On the choice of biaxial strain in the (0001) plane that gives W3MoSe8 (P-6m2) a desired volume per atom

The question here is at which biaxial strain in the (0001) plane the volume per atom of W3MoSe8 (P-6m2) reaches 19.534 Å³, within 0.030 Å³, and calculations with PBE+D3(BJ) in VASP are used to answer it. The search is confined to the settings -1, -0.5, 0, +0.5 and +1 %, since these are the only ones at which a run can be made.

We begin at +0.5 %, where the calculation gives 19.996 Å³. It is known that stretching a crystal usually gives it more volume. With the current value too high, this fixes the side on which the search must continue, and the run with 0 % returned 19.836 Å³.

A linear estimate from the last two results places the target at about -0.94 %, so the next run is made at -1 %, the closest setting available, and gives 19.520 Å³. That is close enough to 19.534 Å³, so no further run is needed.

Taken together, the runs form the sequence set out in the following table.

```
strain (%)  volume per atom (Å³)
0.5                       19.996
0                         19.836
-1                        19.520
```